Finding the pressure at which Si2N2O (Cmc2_1) reaches a target lattice parameter b

We look for the pressure at which Si2N2O (Cmc2_1) has a lattice parameter b of 5.446 Å. A difference of 0.020 Å is allowed. The runs use PBEsol in VASP. Only a fixed set of settings can be used. These are 0, 4, 8 and 16 GPa.

The first setting is 0 GPa. It gives 5.521 Å. From physics we know that pressure usually shortens the lattice parameters. The current value is too high, so we move to 4 GPa. The result is 5.439 Å. The result lies within the tolerance of the target value. We stop. By interpolation, the setting for exactly 5.446 Å is about 3.66 GPa.